### Comparing crystals that contain lead against a target effective hole mass

This brief searches 11 crystals that contain lead for one whose effective hole mass is 0.674 mₑ, to within 0.080 mₑ. Each candidate is calculated in turn with MS2, using VASP. Structural relaxation was done beforehand, with PBEsol. For each candidate, the band gap is already available from earlier calculations.

| candidate | band gap (eV) |
|---|---|
| Cs4Pb4Br11Cl (Pm) | 3.13 |
| SiSnPb2O6 (R-3) | 1.77 |
| Cs4Pb4BrCl11 (Pm) | 3.43 |
| CsPbBrCl2 (Pmn2_1) | 3.34 |
| GePb4Te4Se (R3m) | 0.48 |
| Pb2SeS (Fd-3m) | 0.34 |
| Sr2TiPbO6 (P4/mmm) | 1.51 |
| BaCu4PbO4 (I-4m2) | 1.45 |
| TiSnPb2O6 (Pmm2) | 2.37 |
| HfTiPb2O6 (P4/mmm) | 2.34 |
| Si4PbC5 (I-4) | 2.21 |

The choice here is guided by earlier results for crystals that contain lead: a larger band gap mostly comes with a larger effective hole mass.

Calculating Cs4Pb4Br11Cl first gives an effective hole mass of 1.610 mₑ. This is too high, so a crystal with a smaller band gap is tried next: SiSnPb2O6, whose band gap is 1.77 eV. It gives 0.674 mₑ. That matches the target of 0.674 mₑ, so this is the crystal that was sought.